For Cr2FeRuN (P4/mmm), we look for the pressure that gives a volume per atom of 10.72 Å³ within 0.02 Å³. The volume per atom is calculated with SevenNet-l3i5, using SevenNet 0.13.0. Only the following settings can be used in a run: 0, 1.5, 3 and 4.5 GPa.

At 0 GPa, the first run gives 10.95 Å³. At this point the result is too high. It is known that pressure lowers the volume per atom. Applying this, the next setting is 3 GPa, and the run gives 10.71 Å³. This result is within the tolerance, and the search ends after two runs.